A formation energy of -2.20 eV/atom, within 0.10 eV/atom, was sought among 14 crystals of space group I4mm by calculating one candidate at a time with MACE-MPA-0 in MACE. The following table gives the mean nearest-neighbour distance of the candidates, taken from earlier calculations.

| candidate | mean nearest-neighbour distance (Å) |
|---|---|
| RbLaIrO4 | 2.161 |
| LuVHg | 2.984 |
| GdAl3Ag | 2.665 |
| LaIrSi3 | 2.545 |
| Ba2ZrNb3Pb2O12 | 2.222 |
| Ba3HfSnO7 | 2.263 |
| HfSnPb2O6 | 2.164 |
| HfTiN2O | 1.948 |
| Mg2ZnHgO4 | 2.078 |
| Ba2Pd4SbAsP2 | 2.697 |
| EuPtGe3 | 2.650 |
| Ca3HfSnO7 | 2.134 |
| ScGaInN3 | 2.103 |
| Hf3VCN3 | 2.222 |

The selection was guided by earlier results for crystals of space group I4mm, in which a larger mean nearest-neighbour distance is mostly accompanied by a higher formation energy.

The first candidate is EuPtGe3, whose formation energy was calculated as -0.67 eV/atom. Too high a result led to the choice of a crystal with a smaller mean nearest-neighbour distance, namely HfSnPb2O6 (2.164 Å), which yielded -2.13 eV/atom. The search was accordingly concluded, this crystal being the one that was looked for.